Tuning the mean nearest-neighbour distance of YAl3O6 (C2/m) through the biaxial strain in the (001) plane

We determine, through calculations with PBE in VASP 6.6.1, the biaxial strain in the (001) plane at which the mean nearest-neighbour distance of YAl3O6 (C2/m) equals 1.8196 Å within 0.0010 Å. Because the runs could be performed only at -3.6, -2.4, -1.2 and 0 %, the search for the wanted value is restricted to these settings.

At 0 %, the initial run gives 1.8453 Å.

The value so far was too high. Because stretching a crystal usually moves its atoms apart, the next run used -1.2 %, which gave 1.8365 Å.

Following a linear estimate of about -3.5 % from the last two runs, we take the closest available setting, -3.6 %, which gives 1.8193 Å.

The value is therefore acceptable, and the search concludes after three runs in total.